Question: at which strain along [110] under uniaxial stress does the volume per atom of TaNb3B4 (Pm-3m) reach 12.00 Å³, within 0.01 Å³? Calculations with HSE06 in the unnamed plane-wave code answer it. Runs are available only at -1.6, -0.8, 0, +0.8 and +1.6 %.

First run: 0 %, giving 12.04 Å³. The value is too high, and stretching a crystal usually gives it more volume. So -1.6 % comes next. It gives 11.95 Å³. A straight line through the last two runs reaches the target at about -0.71 %. The nearest setting available is -0.8 %. It gives 12.00 Å³. That is close enough to 12.00 Å³. Search done after three runs.